Share of Cd replaced by Mg required for a target longitudinal speed of sound in ZnCdO2 (P3m1)

The share of Cd replaced by Mg that brings the longitudinal speed of sound of ZnCdO2 (P3m1) to 5.35 km/s ± 0.09 km/s is sought, using SevenNet-0 in SevenNet 0.13.0. The answer must come from runs at 0, 33.3, 66.7 and 100 %, since these are the only settings that can be computed.

Starting at 66.7 % gives 5.94 km/s. Above target, direction unknown. Next run at 0 %: 4.85 km/s. From a straight line through the last two points, the target lies near 31 %. At 33.3 %, the nearest setting, the result is 5.38 km/s. With this result inside the tolerance, the search ends. It took three runs.